Target: a minimum direct gap of 2.651 eV, within 0.100 eV, among 12 crystals of space group Cm. Each candidate is calculated in turn with r2SCAN in VASP. Values of volume per atom from earlier calculations are given for each candidate in the table below.

| candidate | volume per atom (Å³) |
|---|---|
| Ba4Y2ScInSe10 | 29.880 |
| Al2SiGeO7 | 10.425 |
| Al2Ga2SiO8 | 10.012 |
| AlGa2In2As5 | 24.933 |
| Ge7Te3Se3S | 25.107 |
| Pb4IBr7 | 38.268 |
| AlIn3Sb4 | 33.696 |
| Sc3AlB2N6 | 10.692 |
| CdSnO3 | 12.560 |
| Mg4TeSeS2 | 25.950 |
| ScGaO3 | 11.313 |
| MgZn2Te2Se | 28.010 |

Previous results for crystals of space group Cm indicate that a larger volume per atom mostly comes with a smaller minimum direct gap. Candidates were chosen with this in mind. First candidate: MgZn2Te2Se. Result: 1.467 eV. The result is too low, so a crystal with a smaller volume per atom is taken next: Ge7Te3Se3S, with 25.107 Å³. It gives 0.550 eV. Against the rule of thumb, Ge7Te3Se3S moved the result away from the target. Clearly the volume per atom is not the only factor, and the search goes on. Since the last value falls short of the target, a candidate with a smaller volume per atom is chosen. Al2SiGeO7 (10.425 Å³) gives 4.516 eV. To bring the result down, AlGa2In2As5 is calculated next, with a larger volume per atom of 24.933 Å³. It gives 0.688 eV. Too low. Next comes Sc3AlB2N6, whose volume per atom is smaller (10.692 Å³). Result: 2.602 eV. This crystal meets the target. The search was completed in five runs.